We search for the biaxial strain in the (100) plane that brings the volume per atom of Ga2Cd3SnO8 (Cm) to 13.058 Å³ within 0.030 Å³, using MACE-MPA-0 in MACE 0.3.16. The setup permits calculations at -2, -1, 0, +1 and +2 % and at no other settings.

Starting at +2 %, the result is 13.664 Å³. The current result is too high, and stretching a crystal usually gives it more volume. The search therefore tries +1 % next and obtains 13.515 Å³. The linear estimate from the last two runs puts the target near -2.1 %. We run the closest setting, -2 %, and get 13.057 Å³. This lies within the tolerance around the target of 13.058 Å³, so the search stops after three runs.